Which of 13 crystals of space group I-4 has an effective electron mass of 0.18 mₑ, within 0.04 mₑ? Candidates are calculated one at a time with r2SCAN in VASP 6.6.1.

Known minimum direct gaps of the candidates, taken from earlier calculations:

```
candidate,minimum direct gap (eV)
SiSnPb2As4,0.521
Sr2WTeO8,3.747
GaIn4P5,1.239
AlGaCu2Se4,0.989
In4SeC2S,0.791
Ga4InAs5,0.723
In2CdSe4,1.447
AlAu2BSe4,0.701
Sc2CdS4,3.083
Li2AlGaSe4,3.155
Al4SeC2S,1.866
ZnAg2SiTe4,1.060
Ga4SeC2S,1.779
```

Guiding the choice: in earlier results for crystals of space group I-4, those with a larger minimum direct gap mostly had a larger effective electron mass. A first calculation on GaIn4P5 returns 0.09 mₑ. With the value too low, In2CdSe4 comes next for its larger minimum direct gap of 1.447 eV, and it gives 0.15 mₑ. This is the crystal we were looking for, so the search stops here.